Candidates from crystals that contain selenium with a required minimum direct gap

Among 13 crystals that contain selenium, one with a minimum direct gap of 3.44 eV (tolerance 0.10 eV) is sought. Candidates are calculated one after the other with GLLB-SC in GPAW 26.7.0. Structural relaxation had been done separately, with r2SCAN+D3(BJ), prior to the calculations reported here.

Each candidate's mean atomic mass, which is known beforehand, is given below.

| candidate | mean atomic mass (u) |
|---|---|
| ZrHf4Se10 (P-3m1) | 106.3 |
| GeSn3Se4S4 (P-3m1) | 72.7 |
| WMo3Se2S6 (Pm) | 68.5 |
| Ga2TeSe (P3m1) | 86.5 |
| In2SeS (Cm) | 85.2 |
| Ga8Te3Se5 (P3m1) | 83.5 |
| Sb4Te2Se3S (Cm) | 101.1 |
| Se2C (rutile) | 56.7 |
| BiSbTe2Se (C2/m) | 133.0 |
| HfSeS (P2/m) | 96.5 |
| H2SeO3 (P1) | 21.5 |
| GaInSe2 (R3m) | 85.6 |
| W2SeS3 (P2/m) | 90.5 |

For crystals that contain selenium, previous results indicate that the minimum direct gap is mostly smaller where the mean atomic mass is higher. This trend is used to choose candidates.

A first calculation, for HfSeS, yields 1.55 eV. To bring the value up, we go to a lower mean atomic mass. The candidate WMo3Se2S6, at 68.5 u, gives 1.80 eV. The result lies below the target. We therefore move to a lower mean atomic mass and calculate Se2C (56.7 u), which yields 3.42 eV. It matches the target of 3.44 eV within the tolerance, and the search stops after three runs.